Among 10 crystals of space group P2/m, the search is for a crystal with a net spin moment per atom of 0.4 μB, within 0.1 μB, and the candidates are taken one by one and calculated with PBE using CP2K. Before these calculations were carried out, the crystal structures had been relaxed with a different method, PBEsol.

Earlier calculations have already provided the density of states near the Fermi level for every candidate, and these values are collected below.

| candidate | DOS within 0.2 eV of the Fermi level (states/eV per atom) |
|---|---|
| ZrTi2VN4 | 0.398 |
| TiCrAgS4 | 0.127 |
| FeNiP4 | 0.173 |
| MnCrB8 | 0.154 |
| Fe4Ni5Pt | 0.696 |
| Co2PtRh | 1.207 |
| MnFeB8 | 0.184 |
| MnFe4Pt5 | 0.688 |
| MnCoSb4 | 0.416 |
| CaTiCd4Sb4 | 0.379 |

For crystals of space group P2/m, earlier results indicate that a higher density of states near the Fermi level mostly comes with a larger net spin moment per atom. This relation is used to direct the search.

1. The first candidate is MnFe4Pt5, and its net spin moment per atom is calculated to be 1.7 μB.
2. Since this is too high, a crystal with a lower density of states near the Fermi level is taken next: MnCrB8, with a density of states near the Fermi level of 0.154 states/eV per atom, which gives 0.1 μB.
3. Drawing a straight line through the two most recent results places the target near a density of states near the Fermi level of 0.254 states/eV per atom, so MnFeB8, the closest of those left at 0.184 states/eV per atom, is calculated next and yields 0.0 μB.
4. The result for MnFeB8 moved away from the target, contrary to the rule of thumb, which shows that the density of states near the Fermi level is not all that counts. The search nevertheless continues. Because the value is below the target, ZrTi2VN4 is tried next, since its density of states near the Fermi level of 0.398 states/eV per atom is higher. It returns 0.1 μB.
5. The result is too low, so a candidate with a higher density of states near the Fermi level is needed, and MnCoSb4, at 0.416 states/eV per atom, gives 0.3 μB.

The search therefore ends with this crystal, which matches the target of 0.4 μB after five runs.